**Selecting by minimum direct gap among crystals that contain zinc**

I sought, among 8 crystals that contain zinc, a crystal with a minimum direct gap of 1.451 eV within 0.100 eV. The minimum direct gap was computed with r2SCANh in VASP 6.6.1, one candidate at a time. Before these calculations, I relaxed the structures with a different method, PBEsol.

The table below gives the mean atomic mass of every candidate, which was known before the search began.

| candidate | structure | mean atomic mass (u) |
|---|---|---|
| Zn2Al3InO8 | R-3m | 32.5 |
| MgZnAsI | P3m1 | 72.9 |
| MgZnPI | P3m1 | 61.9 |
| MgZnBiI | P3m1 | 106.4 |
| Zn2SeS | P-4m2 | 60.4 |
| ZnHgS2 | P3m1 | 82.5 |
| ZnS | P6_3mc | 48.7 |
| MgZnSbI | P3m1 | 84.6 |

For crystals that contain zinc, previous results indicate that the minimum direct gap is mostly smaller when the mean atomic mass is higher. This tells me which candidate to take next.

1. The first candidate is ZnS, with a minimum direct gap of 3.527 eV.
2. Since the value exceeds the target, the next candidate should have a higher mean atomic mass. I chose ZnHgS2 (82.5 u) and obtained 1.471 eV.

ZnHgS2 meets the target of 1.451 eV with 1.471 eV, after two runs.